Matching a set volume per atom within a group of crystals that contain lithium

The search looks among 12 crystals that contain lithium for one with a volume per atom of 27.5 Å³, within 0.6 Å³. Each candidate is calculated in turn with PBEsol in VASP.

The table below gives the known mean atomic mass of every candidate.

```
candidate,mean atomic mass (u)
Li2Se (antifluorite),31.0
CaLi4N2 (I4_1/amd),13.7
Li2Cu2TeSe (P4mm),57.9
LiI (wurtzite),66.9
Cs3RbLi2In2Cl12 (R3m),57.7
Li3InH8N4 (I-4),12.5
LiTlGe (half-Heusler),94.6
Li2SnCl6 (Fm-3m),38.4
Li4BrN (P-43m),20.3
Li2HCl (P4/mmm),12.6
Ca3LiRuO6 (R-3c),29.5
Ba2LiSbO4 (P4/mmm),58.4
```

Earlier results for crystals that contain lithium show that those with a higher mean atomic mass mostly have a larger volume per atom. This trend guided the choice of candidates.

The first calculation, for Li3InH8N4, gives 10.1 Å³. The result is too low. The next crystal, LiI, has a higher mean atomic mass of 66.9 u. It yields 31.8 Å³. A straight line through the two latest results points to a mean atomic mass near 56.1 u. Cs3RbLi2In2Cl12 has a mean atomic mass of 57.7 u, the closest among those left. The result is 27.1 Å³. The crystal meets the condition. The search took three runs.